This section describes a search over 9 crystals that contain silicon. The target is a volume per atom of 23.153 Å³, with a tolerance of 0.600 Å³, and each volume per atom is computed with PBE in CP2K, one candidate at a time.

We start from the known mean atomic mass of each candidate, listed here.

```
candidate   structure  mean atomic mass (u)
CoNiW2Si8        P2/m                  59.2
SiGe3           P-6m2                  61.5
Si3GeSnC3          Pm                  39.0
CoSi2            Cmce                  38.4
ZrVSi          P4/nmm                  56.8
NiRuSi4        P4/mmm                  45.4
Si2Ge3Pb5          Cm                 131.0
Si4Pb           I-4m2                  63.9
TaSiGe4Pb2      P-42m                 114.2
```

Among crystals that contain silicon, a higher mean atomic mass mostly goes with a larger volume per atom, according to earlier results. This guided which candidate to try next.

The search begins with CoNiW2Si8. Its volume per atom is 14.454 Å³. The last result falls short, so we go to TaSiGe4Pb2, where the mean atomic mass is higher (114.2 u). The calculation gives 28.153 Å³. Too high, so we move to a lower mean atomic mass. The candidate Si4Pb has 63.9 u and gives 23.832 Å³. Since the value is too high, the next choice is SiGe3, with a lower mean atomic mass of 61.5 u. Its result is 22.983 Å³. This crystal is the one the search was after. Finding it took four runs in total.